There are 10 candidates, all crystals that contain gallium. The goal is a formation energy of -0.44 eV/atom, with a tolerance of 0.07 eV/atom. Calculations use MACE-MPA-0 in MACE, one crystal at a time. The table lists the mean nearest-neighbour distance for each candidate. The values come from earlier calculations.

| candidate | mean nearest-neighbour distance (Å) |
|---|---|
| SrZrGa2O6 (R32) | 2.034 |
| ScAlGaN3 (I4mm) | 2.040 |
| ScGaN2 (R3m) | 2.013 |
| Ba6GaN5 (P6_3/mcm) | 2.499 |
| Ti2AlGa (Cmmm) | 2.803 |
| Y3GaN4 (Pm-3m) | 2.405 |
| Al2GaInN4 (Cm) | 1.938 |
| Ga2O3 (C2/m) | 1.886 |
| Ga2In2Sb3As (Amm2) | 2.659 |
| AlGa2In2SbAs4 (Cm) | 2.539 |

The choice is guided by earlier results for crystals that contain gallium. There, a larger mean nearest-neighbour distance usually means a higher formation energy.

First up: AlGa2In2SbAs4, with a calculated formation energy of -0.27 eV/atom.

The result exceeds the target. So the search moves to a smaller mean nearest-neighbour distance, picking Ba6GaN5 (2.499 Å). The result is -0.45 eV/atom.

This crystal fits the requirement. No further candidates are needed.